Finding the biaxial strain in the (001) plane at which PbS (rock salt) reaches a target minimum direct gap

The question addressed here is which biaxial strain in the (001) plane brings the minimum direct gap of PbS (rock salt) to 0.289 eV, to within 0.010 eV, and it is answered by a series of WC calculations with FLEUR. The geometries entering the calculations had been obtained earlier by relaxation with PBE. Runs are available at -1.5, -0.75, 0, +0.75 and +1.5 % and at no other setting.

The search opens with a run at +0.75 %, which gives 0.410 eV. The first value is above the target, and to learn which direction to take, we perform a second run at 0 %, where the result is 0.371 eV. Fitting a straight line to the last two results suggests a setting of about −1.58 %. The run at −1.5 %, which is closest to this estimate, gives 0.270 eV. The results at −1.5 % and 0 % lie on opposite sides of the target. We therefore try −0.75 %, in between, and obtain 0.323 eV. Since −1.5 % and −0.75 % are adjacent settings whose results bracket the target of 0.289 eV, and neither result falls within the tolerance, the search closes without success. The best available choice is −1.5 %, at 0.270 eV, and the straight line joining the two results meets the target at about −1.23 %.